The question here is at which biaxial strain in the (001) plane the Fermi velocity of AlInPt (half-Heusler) reaches 10.62 ×10⁵ m/s, within 0.02 ×10⁵ m/s. It is answered with PBEsol calculations in Elk 10.4.9. Calculations for this entry are available only at 0, +1.2, +2.4 and +3.6 %.

At +3.6 %, the starting point, the calculation yields 10.46 ×10⁵ m/s. The opening run sat at the end of the available range and fell short of the target. Only one direction is left to try, so +1.2 % follows, with a result of 10.76 ×10⁵ m/s.

By a linear estimate from the last two runs, the target should lie near +2.3 %. Using the closest available setting, +2.4 %, gives 10.61 ×10⁵ m/s. This result lies within the tolerance, and the search ends.